This search covers 11 crystals of three elements. The target is a refractive index of 2.290, within 0.050. PBE calculations in VASP 6.6.1 are run for one candidate at a time.

Earlier calculations give the band gap for every candidate. The following table lists them.

```
candidate              band gap (eV)
ZrPtGe (half-Heusler)            1.2
LuVO4 (I4_1/a)                   2.5
Li6CdO4 (P4_2/nmc)               2.8
ZrSi3O8 (P3)                     5.1
MgZnS2 (P-4m2)                   2.5
HfGeO4 (Pc)                      3.4
CaZrO3 (P4mm)                    3.5
Li4AsH (I4_1/a)                  1.0
ZrHfO4 (P2_1/m)                  4.2
ScPO4 (I-4)                      5.1
NaRhO2 (R-3m)                    1.2
```

Among crystals of three elements, a larger band gap mostly goes with a lower refractive index. The search uses this rule to choose the next candidate.

1. We start with Li6CdO4. The calculation gives 1.854.
2. The target is higher than this result. A candidate with a smaller band gap is therefore chosen. LuVO4, at 2.5 eV, gives 2.255.

The tolerance is met by this crystal. The search took two runs in total.